To find which of 9 films that contain aluminium reaches a surface energy of 0.702 J/m² within 0.030 J/m², calculations with HSE06 in VASP are made candidate by candidate. The table below summarises the mean nearest-neighbour distance of the candidates, known from earlier calculations.

```
candidate        crystal structure    film  mean nearest-neighbour distance (Å)
InAlN2(100)                 Pna2_1   8.6 Å                               1.8869
NbAlO4(010)               P2_12_12   9.9 Å                               1.8512
AlCdAsSe(11-20)                R3m   8.2 Å                               2.4587
AlInAs2(11-20)                P3m1   4.1 Å                               2.4486
AlGa2As2P(010)                Imm2  17.8 Å                               2.3926
CaAl2O4(010)                P2_1/m   7.5 Å                               1.9288
Al2AsP(100)                 Pmn2_1   5.9 Å                               2.3542
Al4GaAsP4(010)                  Cm   7.8 Å                               2.3402
ZnAlAsSe(11-20)                R3m   6.0 Å                               2.4070
```

The choice is guided by earlier results for films that contain aluminium: in these, a larger mean nearest-neighbour distance mostly comes with a lower surface energy.

The search starts with AlInAs2(11-20), which gives 0.482 J/m². Since the result is too low, the next candidate has a smaller mean nearest-neighbour distance. This is Al4GaAsP4(010), at 2.3402 Å, and it gives 0.907 J/m². Taking a straight line through the last two results, a mean nearest-neighbour distance of about 2.3925 Å should meet the target. This makes AlGa2As2P(010), at 2.3926 Å, the next choice, and it gives 0.660 J/m². That is too low, so a crystal with a smaller mean nearest-neighbour distance comes next: Al2AsP(100), whose mean nearest-neighbour distance is 2.3542 Å. It gives 0.862 J/m². No crystal was found. According to the guiding rule and the values computed so far, the wanted structure should have a mean nearest-neighbour distance between 2.3542 Å and 2.3926 Å, but no untried candidate has a value in that range. The closest result was the 0.660 J/m² obtained for AlGa2As2P(010).